Finding the biaxial strain in the (001) plane that gives TaVH (Cm) a chosen density

The task is to find the biaxial strain in the (001) plane at which the density of TaVH (Cm) reaches 11.982 g/cm³, within 0.010 g/cm³. We answer this with PBEsol calculations in Quantum ESPRESSO. The available settings are -3, -2, -1 and 0 %. Calculations at any other setting cannot be requested.

At 0 %, the first calculation gives 11.709 g/cm³. The next run uses -1 %. It was chosen because the value so far is too low and because stretching a crystal usually lowers its density. The result is 11.775 g/cm³. Still short of the target after a step in the right direction, we go on to -2 %. The result is 11.870 g/cm³. Drawing a straight line through the last two results, we expect the target near -3.2 %. We run the closest available setting, -3 %, and get 11.978 g/cm³. This meets the target within the tolerance, and the search is complete after four runs.